### Target density search across crystals of space group C2/m that contain nitrogen

This search covers 15 crystals of space group C2/m that contain nitrogen. The aim is a density of 10.0 g/cm³, within 0.2 g/cm³, calculated with PET-OMat-S in UPET 0.3.1, one crystal after another. Known beforehand for all candidates, the mean atomic mass is:

```
candidate	mean atomic mass (u)
ZrHfMo4N6	61
ZrHfTiN3	60
Sc3BN4	25
Ti3V3C2N4	31
Nb4V2C3N3	46
YSc8Ga2InN12	36
Zr8C3N5	52
ZrHf2TiN4	69
Nb3CN2	53
YAl2GaN4	34
Al2GaIn3N6	46
Y5InN6	54
YGa3N4	44
HfNb2CN2	67
ZrTi2N3	38
```

The choice follows a trend from earlier results: in crystals of space group C2/m that contain nitrogen, the mean atomic mass and density mostly rise together, so a higher mean atomic mass points to a higher density. Starting candidate ZrTi2N3. Result: 6.0 g/cm³. Since the value is too low, we try ZrHf2TiN4, which has a higher mean atomic mass (69 u). Result: 10.1 g/cm³. The result meets the target of 10.0 g/cm³, so this crystal is the answer.